At which share of N replaced by P does the lattice parameter a of BN (zinc blende) come to 4.49 Å, within 0.05 Å? Calculations with SCAN in VASP are used to answer this. Runs can be performed at 0, 25, 50, 75 and 100 %, and at no other setting.

At 0 %, the first run yields 3.61 Å. The first run used the extreme setting at one end of the available range, and its value was already too low. Only settings on one side of it could therefore raise the value, and the next run used 25 %, which gave 3.88 Å. Linear estimation from the last two runs places the target near 81 %. The closest available setting, 75 %, gives 4.32 Å. The linear estimate from the last two runs is about 94 %. The run is made at 100 %, the nearest available setting, and gives 4.52 Å. This lies within the tolerance of the target value, and the search ends here.